At which share of Sc replaced by Ga does the lattice parameter b of Sc3AlN4 (C2/m) reach 3.076 Å, within 0.007 Å? SevenNet-l3i5 calculations in SevenNet 0.13.0 are used to find out. Runs are restricted to 0, 33.3, 66.7 and 100 %, with no intermediate settings possible.

We start at 0 % and obtain 3.128 Å.

Since the first run, at the extreme setting, came out too high, the search can only move in one direction. 33.3 % comes next and gives 3.081 Å. The tolerance is met, and the search concludes.